Determination of the pressure that sets the lattice parameter b of Ge8Se5S3 (C2/m)

Target: a lattice parameter b of 7.8646 Å for Ge8Se5S3 (C2/m), within 0.0030 Å. Variable: pressure. Method: PBE in CP2K 2026.2. Runs are possible only at the following settings: 0, 0.5, 1 and 1.5 GPa.

The search starts at 0 GPa, which gives 7.9060 Å. The current value is too high. Since pressure usually shortens the lattice parameters, the next run moves to 0.5 GPa, which gives 7.8832 Å. A straight line through the two latest results gives about 0.91 GPa. The nearest setting that can be used is 1 GPa. It gives 7.8628 Å. The result matches 7.8646 Å within the tolerance. The search ends here.

All runs are collected in the following table in chronological order.

```json
[
  {"pressure (GPa)": 0, "b (Å)": 7.9060},
  {"pressure (GPa)": 0.5, "b (Å)": 7.8832},
  {"pressure (GPa)": 1, "b (Å)": 7.8628}
]
```